The aim was to find the pressure that brings the density of AlGaCu6 (Pmm2) to 8.421 g/cm³, within 0.030 g/cm³. I calculated it with PBEsol in GPAW. Only the settings 0, 5, 10 and 15 GPa are open to calculation here.

A first calculation at 0 GPa gives 8.184 g/cm³. So far the value is too low. Since pressure raises the density, I moved to 10 GPa, which gives 8.671 g/cm³. A straight line through the two latest runs points to about 4.9 GPa. The nearest available setting is 5 GPa, where I obtained 8.440 g/cm³. This is within the tolerance, so I ended the search here.